**Biaxial strain in the (100) plane and the density of In3Sb2As (I-4m2)**

For In3Sb2As (I-4m2), the question was at which biaxial strain in the (100) plane its density would equal 5.684 g/cm³, within 0.010 g/cm³. It was answered with PBEsol calculations run in Quantum ESPRESSO 7.5. Runs were possible only at -0.75, 0, +0.75 and +1.5 %.

A first run was made at 0 %, giving 5.652 g/cm³.

The value so far was too low. Since stretching a crystal usually lowers its density, the next run used −0.75 %, which gave 5.705 g/cm³. Between the adjacent settings −0.75 % and 0 %, the result passed through 5.684 g/cm³ without either value landing within the tolerance. The recorded best was −0.75 %, with 5.705 g/cm³. On a straight line between the two results, the target would be reached at about −0.45 %.